**Screening films that contain tin for a target surface energy**

Which of 13 films that contain tin has a surface energy of 1.9 J/m², within 0.1 J/m²? The surface energy is calculated for one candidate at a time with r2SCAN in VASP. From earlier calculations, the mean nearest-neighbour distance of every candidate is already known, as listed below.

```
candidate        crystal structure    film  mean nearest-neighbour distance (Å)
Mg2Sn(111)            antifluorite  15.6 Å                               2.8898
PtSn4(001)                    Ccce  12.8 Å                               2.7057
Ni3Sn4(001)                   C2/m  15.0 Å                               2.5597
Mg2PtSn(0001)             P6_3/mmc  16.9 Å                               2.7114
Pd3Sn(111)              Cu3Au type  11.5 Å                               2.8037
Cs2SnCl6(111)                Fm-3m   6.0 Å                               2.7105
HfNiSn(110)           half-Heusler   4.3 Å                               2.4637
Ag3Sn(100)                    Pmmn   7.2 Å                               2.9402
Ge2Sn3(100)                 P4/mbm  12.0 Å                               2.8860
Cu3AuSn4(10-10)              P-3m1   7.2 Å                               2.5752
Cs2SnI6(111)                 Fm-3m   6.7 Å                               3.1295
SnTe(110)                rock salt  11.3 Å                               3.0644
NiAuSn(001)                 I4/mmm  18.8 Å                               2.6691
```

Among films that contain tin, a larger mean nearest-neighbour distance has mostly gone with a lower surface energy in earlier results, and the search uses this as a guide.

First comes Mg2PtSn(0001), whose surface energy comes out as 0.9 J/m². Too low. Moving to a smaller mean nearest-neighbour distance, the next choice is HfNiSn(110) (2.4637 Å), which yields 1.9 J/m². That is close enough to 1.9 J/m², so the search stops after two runs.